## On the pressure required for a given density of GeC (wurtzite)

Calculations with PBEsol, performed in VASP 6.6.1, are used to determine the pressure at which GeC (wurtzite) attains a density of 5.966 g/cm³, to within 0.007 g/cm³. The set of settings at which calculations were possible is limited to 0, 1.5, 3 and 4.5 GPa.

The first calculation, at 0 GPa, gives 5.922 g/cm³. The search has so far produced a value that is too low. As pressure raises the density, the next run is made at 3 GPa, which returns 6.015 g/cm³. A linear estimate from the last two runs places the target near 1.4 GPa. The closest setting that can be used is 1.5 GPa, and there the value is 5.969 g/cm³. The result is therefore within the tolerance, and the search concludes.